# Screening crystals of space group C222_1 for a target band gap

Sought is the one among 11 crystals of space group C222_1 whose band gap equals 3.76 eV within 0.20 eV. Each candidate is calculated in turn with r2SCAN using VASP. Before these calculations, all structures had been relaxed with PBEsol. The following table lists the known mean atomic mass of every candidate.

```json
[
  {"candidate": "Na2ZnGeO4", "mean atomic mass (u)": 31.00},
  {"candidate": "La3TaO7", "mean atomic mass (u)": 64.52},
  {"candidate": "SiCO4", "mean atomic mass (u)": 17.35},
  {"candidate": "SrMnO3", "mean atomic mass (u)": 38.11},
  {"candidate": "LaGaSb2", "mean atomic mass (u)": 113.04},
  {"candidate": "Ga2InAs3", "mean atomic mass (u)": 79.84},
  {"candidate": "NaLiAl2S4", "mean atomic mass (u)": 26.52},
  {"candidate": "Na2ZnPbO4", "mean atomic mass (u)": 47.82},
  {"candidate": "Al2BP3", "mean atomic mass (u)": 26.28},
  {"candidate": "Ga2InP3", "mean atomic mass (u)": 57.86},
  {"candidate": "SiO2", "mean atomic mass (u)": 20.03}
]
```

For crystals of space group C222_1, earlier results point to a trend: a higher mean atomic mass mostly comes with a smaller band gap. The choice of candidates follows it. A first calculation, for Na2ZnPbO4, yields a band gap of 1.19 eV. Too low. Moving to a lower mean atomic mass, the next choice is SiO2 (20.03 u), which yields 6.23 eV. From a linear estimate through the last two results, the target lies near a mean atomic mass of 33.65 u. The closest remaining candidate is Na2ZnGeO4, at 31.00 u, which gives 3.23 eV. A straight line through the last two results puts the target at a mean atomic mass of about 29.06 u. Of the candidates left, NaLiAl2S4 comes nearest (26.52 u), and it gives 4.17 eV. Search outcome: the results so far and the rule guiding the search indicate that the wanted crystal should have a mean atomic mass between 26.52 u and 31.00 u. None of the untried candidates falls in that range. The closest value found was that of NaLiAl2S4, at 4.17 eV, after four runs.